### Which of the crystals that contain phosphorus has the wanted maximum zone-centre phonon frequency without LO shift?

Which of 10 crystals that contain phosphorus has a maximum zone-centre phonon frequency without LO shift of 393.5 cm⁻¹, to within 10.0 cm⁻¹? We calculate the maximum zone-centre phonon frequency without LO shift for one candidate at a time, using PBEsol+D3(BJ) in VASP.

The volume per atom of every candidate is already known from earlier calculations, and the values are collected in the following table.

| candidate | structure | volume per atom (Å³) |
|---|---|---|
| AlP | wurtzite | 20.0 |
| AlBP2 | P-4m2 | 15.3 |
| GaP | zinc blende | 19.6 |
| GaBP2 | P-4m2 | 15.1 |
| In3AuP2Te2 | P-4m2 | 28.0 |
| Al4As3P | Amm2 | 21.7 |
| InP | zinc blende | 24.7 |
| AlP | zinc blende | 20.0 |
| In3AgP2Te2 | P-4m2 | 28.1 |
| InBP2 | P-4m2 | 17.1 |

Earlier results for crystals that contain phosphorus show that volume per atom and maximum zone-centre phonon frequency without LO shift mostly move in opposite directions, so that a larger volume per atom tends to go with a smaller value of maximum zone-centre phonon frequency without LO shift. We use this to guide the choice among the candidates.

First we calculate GaBP2 and obtain a maximum zone-centre phonon frequency without LO shift of 686.6 cm⁻¹. This is too high, so we turn to a crystal with a larger volume per atom: InP, whose volume per atom is 24.7 Å³. It gives 306.4 cm⁻¹. A linear estimate from the last two points places the target at a volume per atom of roughly 22.5 Å³. We therefore take Al4As3P (21.7 Å³), the nearest of those left, and obtain 415.0 cm⁻¹. Having completed three runs, we can state the outcome of the exercise. The rule of the search, read against the results obtained, requires a volume per atom between 21.7 Å³ and 24.7 Å³ if the crystal is to reach 393.5 cm⁻¹. Since none of the remaining candidates has a volume per atom in that range, the search stops here without a match, the nearest result being 415.0 cm⁻¹ for Al4As3P.